Calculations with PET-OMat-S in UPET were used to establish at which share of Si replaced by C the density of Si (diamond) comes to 2.9 g/cm³, with a tolerance of 0.1 g/cm³. The runs are restricted to the settings 0, 37.5, 50, 87.5 and 100 %.

The first setting tested was 0 %, giving 2.3 g/cm³.
The first run was made at the extreme end of the available settings, and its result was too low. Only settings on one side therefore remain, and 50 % was taken next. It gave 3.2 g/cm³.
A linear estimate from the last two results places the target near 33 %. The closest available setting is 37.5 %, which gave 2.9 g/cm³.
With 2.9 g/cm³ at 37.5 %, the target is met, and the search ends after three runs.